# Search for a target maximum zone-centre phonon frequency without LO shift among crystals that contain silicon

Which of 11 crystals that contain silicon has a maximum zone-centre phonon frequency without LO shift of 446.7 cm⁻¹, within 1.0 cm⁻¹? The maximum zone-centre phonon frequency without LO shift is calculated with Tersoff in LAMMPS 22 Jul 2025, one candidate at a time. The following table gives each candidate with its bulk modulus, taken from earlier calculations.

| candidate | structure | bulk modulus (GPa) |
|---|---|---|
| Si3Ge | P-4m2 | 92 |
| Si11Ge | Pmm2 | 96 |
| Si13Ge | R3m | 96 |
| Si7Ge | P-43m | 95 |
| SiGe | zinc blende | 86 |
| Si9C | R3m | 141 |
| Si7Ge3 | R3m | 91 |
| Si7Ge5 | Cm | 88 |
| SiGe | Pmma | 86 |
| Si9Ge | Imm2 | 95 |
| SiGe | P-6m2 | 86 |

Since earlier results for crystals that contain silicon mostly pair a higher bulk modulus with a higher maximum zone-centre phonon frequency without LO shift, the candidates are chosen accordingly.

A first calculation for Si13Ge gives 532.5 cm⁻¹.

The value is too high, so we turn to Si7Ge5, whose bulk modulus is lower at 88 GPa. Its result is 511.7 cm⁻¹.

The result exceeds the target. The next candidate therefore has a lower bulk modulus: SiGe (zinc blende) (86 GPa), which gives 446.5 cm⁻¹.

This result lies within the tolerance, so this crystal is the one looked for.